Setting the volume per atom of ZnO (zinc blende) by adjustment of strain along [110] under uniaxial stress

The objective is a volume per atom of 11.745 Å³ for ZnO (zinc blende), to within 0.005 Å³, by adjusting the strain along [110] under uniaxial stress. Each run is a PBEsol calculation in GPAW. Only the following settings can be evaluated: -1.2, 0, +1.2 and +2.4 %.

At 0 %, the initial run gives 11.784 Å³. At this stage the result is too high. It is known that stretching a crystal usually gives it more volume. The search therefore moves to -1.2 %, where the value is 11.745 Å³. This is within tolerance. The setting -1.2 %, giving 11.745 Å³, is therefore accepted after two runs.